**Selection of a crystal by density from crystals that contain scandium**

To identify which of 10 crystals that contain scandium reaches a density of 5.44 g/cm³, within 0.10 g/cm³, the candidates are calculated in turn with PBE in the unnamed plane-wave code. Known values of the mean atomic mass are given for all candidates in the following table.

```
candidate                   mean atomic mass (u)
LaSc2I (R-3m)                               88.9
Sc2I (cubic Laves)                          72.3
ScS (rock salt)                             38.5
Sc2BP3 (P-6m2)                              32.3
ScGa3As2 (P6/mmm)                           67.3
ScNbTe3 (R32)                              104.1
K3ScSi (Pm-3m)                              38.1
ScSbTe3 (cubic perovskite)                 109.9
ScBSbP3 (Cmmm)                              45.1
ScIn4 (Pm-3m)                              100.8
```

Earlier results for crystals that contain scandium show that a higher mean atomic mass mostly goes with a higher density. This is used to guide the choice.

A density of 3.60 g/cm³ is obtained for the first candidate, ScS.

The value lies below the target. The next candidate, ScGa3As2, has a higher mean atomic mass (67.3 u) and yields 5.51 g/cm³.

With this result, the search is concluded. This crystal meets the target.